Finding the pressure at which BaScIr6Si4 (P6/mmm) has the desired density

The question is at which pressure the density of BaScIr6Si4 (P6/mmm) reaches 12.19 g/cm³, within 0.03 g/cm³. I answered it with PET-OMat-S calculations in UPET. We can run the calculations at 0, 3, 6 and 12 GPa and at no other setting.

The first run is at 0 GPa and gives 11.84 g/cm³.

So far the value is too low. The next setting follows from the fact that pressure raises the density, which points to 3 GPa. Its result is 12.03 g/cm³.

A straight line through the last two runs reaches the target at about 5.5 GPa. The nearest available setting is 6 GPa, which gives 12.21 g/cm³.

The value is acceptably close to 12.19 g/cm³, so no further runs are needed.